Among 9 crystals that contain tellurium, the one sought has a refractive index at 193 nm of 1.96, allowing 0.03. Its refractive index at 193 nm is obtained candidate by candidate with PBEsol in VASP. Earlier calculations give the minimum direct gap of each candidate, as listed below.

| candidate | minimum direct gap (eV) |
|---|---|
| Ga2TeS2 (I4_1md) | 2.1 |
| CdCu2SiTe4 (I-42m) | 0.4 |
| In2Te3 (I4_1md) | 1.2 |
| Zn3Be2TeS4 (R3m) | 1.4 |
| AlGaTeS2 (Pmm2) | 2.3 |
| CdCu2SiTe4 (Ama2) | 0.2 |
| TeO2 (P4_12_12) | 2.9 |
| Al2Te3 (I4_1md) | 1.8 |
| CuTeCN (P6_3mc) | 1.4 |

For crystals that contain tellurium, earlier results show that the refractive index at 193 nm is mostly higher where the minimum direct gap is larger. This rule guides which candidate comes next. For Al2Te3, the first candidate, the calculation gives 1.30. With the result too low, TeO2 is chosen for its larger minimum direct gap of 2.9 eV. It returns 2.06. Too high a value calls for a smaller minimum direct gap. The candidate AlGaTeS2, with 2.3 eV, is calculated next and gives 2.05. Since the result exceeds the target, Ga2TeS2 follows, its minimum direct gap being smaller at 2.1 eV. The result is 1.96. The search ends here, since this crystal meets the target of 1.96.